Target effective electron mass in crystals of space group Amm2 that contain oxygen

The question is which of 10 crystals of space group Amm2 that contain oxygen has an effective electron mass of 0.685 mₑ, within 0.020 mₑ. The effective electron mass is calculated with r2SCAN in VASP 6.6.1, one candidate after the other.

The table lists the band gap of each candidate from earlier calculations.

```
candidate   band gap (eV)
ZrHfAl4O10           5.41
MgCdS2O8             4.59
ZnCdSn4O10           1.31
MgZnSn4O10           2.02
SrTiO3               2.28
CaHf2PbO6            3.78
Li8ZrSnO8            3.90
Zr3GeO8              3.32
ZnCdSi4O10           3.33
ZnCdGe4O10           2.04
```

Among crystals of space group Amm2 that contain oxygen, a larger band gap mostly goes with a larger effective electron mass. Earlier results show this, and the search uses it.

The first candidate is ZnCdSn4O10. Its effective electron mass comes out as 0.229 mₑ. This falls short. The next candidate, SrTiO3, has a larger band gap of 2.28 eV. Its result is 0.623 mₑ. This is too low. So a crystal with a larger band gap is next: Zr3GeO8, with 3.32 eV. It gives 0.773 mₑ. After three runs, the search stopped without a hit. The expected range for the band gap is 2.28 eV to 3.32 eV. This follows from the results and the rule used to pick candidates. No untried candidate is inside this range. The best result was 0.623 mₑ, for SrTiO3.